Sought: a crystal among 12 crystals that contain gallium with a band gap of 7.92 eV, to within 0.20 eV. Calculations use r2SCAN0 in the unnamed plane-wave code, one candidate after another. Geometries come from a prior relaxation with PBEsol.

The known mean atomic masses of the candidates are listed below.

| candidate | mean atomic mass (u) |
|---|---|
| Sc3GaN4 (Pmmm) | 33 |
| GaPO4 (I-4) | 27 |
| GaCuSe2 (I-42d) | 73 |
| Sc4AlGa2InN8 (P2/m) | 36 |
| YAl3Ga2N6 (P3m1) | 33 |
| GaAgSe2 (I-42d) | 84 |
| GaInN2 (R-3m) | 53 |
| Al2Ga4Sb3P3 (Pm) | 66 |
| Ga3In2As5 (R3m) | 81 |
| ScGaIn2N4 (R-3m) | 50 |
| Sc2GaInO6 (R3) | 37 |
| YGa2In3N6 (P3m1) | 55 |

For crystals that contain gallium, earlier results show that the band gap is mostly smaller when the mean atomic mass is higher, so the next candidate is chosen with that in mind. Calculated first, Sc3GaN4 gives a band gap of 2.58 eV. Too low, so the search moves to a lower mean atomic mass. GaPO4, at 27 u, gives 7.90 eV. Its result matches the target of 7.92 eV within the tolerance, and the search stops after two runs.